This search looks for the strain along [11-20] under uniaxial stress that brings the uniaxial stress of PtSn (NiAs type) to 0.76 GPa (tolerance 0.10 GPa). Calculations use PET-OMat-S in UPET 0.3.1. The available settings are limited to -2, -1, +1 and +2 %, and the answer must be sought among these.

Run 1 at +2 % gives 1.53 GPa.

+1 % is the next setting to try, since the current value is too high and more stretching needs more tensile stress. It comes out at 0.80 GPa.

This falls within the tolerance of the target, and the search ends after two runs.